This section locates the biaxial strain in the (110) plane at which the calculated volume per atom of BaSrHfTiO6 (F-43m) equals 13.985 Å³, within 0.030 Å³. All runs use PET-OMat-S in UPET. Runs can be carried out only at 0, +1.2, +2.4 and +3.6 %, with no intermediate settings.

We start at 0 % and obtain 13.564 Å³.

The value obtained so far is too low. It is known that stretching a crystal usually gives it more volume, so the search moves to +1.2 % and obtains 13.779 Å³.

From a straight line through the last two runs, the target lies near +2.3 %. Running at the nearest setting, +2.4 %, yields 14.002 Å³.

The search is complete after three runs, since this value matches the target within the tolerance.